At what biaxial strain in the (11-20) plane is the strain normal to the plane of GaCo4Ge3 (R3) equal to -1.541 %, within 0.200 %? We settle this with PBEsol calculations in GPAW. Only the settings -2, -1, +1 and +2 % can actually be computed here.

Starting at -1 %, we obtain 0.894 %. The current value is too high. From physics, a crystal that is stretched in a plane usually gets thinner across it, so the search moves on to +1 %. The result is -0.840 %. From a linear estimate, the target should lie near +1.8 %. The closest setting available is +2 %, giving -1.627 %. This lands close enough to -1.541 %, and we stop.

Here are all of these runs together, in the order in which we did them.

| strain (%) | normal strain (%) |
|---|---|
| -1 | 0.894 |
| 1 | -0.840 |
| 2 | -1.627 |